Dependence of the volume per atom of NbPt6Mo (P-6m2) on strain along [0001] under uniaxial stress

The aim is to find the strain along [0001] under uniaxial stress at which the volume per atom of NbPt6Mo (P-6m2) reaches 15.55 Å³, within 0.01 Å³. Calculations with r2SCAN in VASP are used to answer this. Because the runs were restricted to -2, -1, 0, +1 and +2 %, intermediate settings are not considered here.

At 0 %, the initial calculation yields 15.48 Å³. As the result is too low and stretching a crystal usually gives it more volume, the search moves to +2 %. That run gives 15.62 Å³. Drawing a straight line through the two most recent results puts the target near +1.0 %. The closest setting that can be used, +1 %, yields 15.55 Å³. This lies within the tolerance, and the search ends.